We next determine the pressure that gives HfWO5 (Pmn2_1) a mean nearest-neighbour distance of 1.8818 Å, within 0.0010 Å, through a series of r2SCAN calculations in VASP. Runs are available at 0, 4, 8 and 16 GPa and at no other settings.

A first run at 16 GPa returns 1.8625 Å. The value so far is too low. Since pressure usually brings the atoms closer together, the next run moved to 4 GPa, which gave 1.8820 Å. This is within the tolerance of the target value, so the search ends here after two runs. For exactly 1.8818 Å, interpolating between the runs gives a setting of about 4.12 GPa.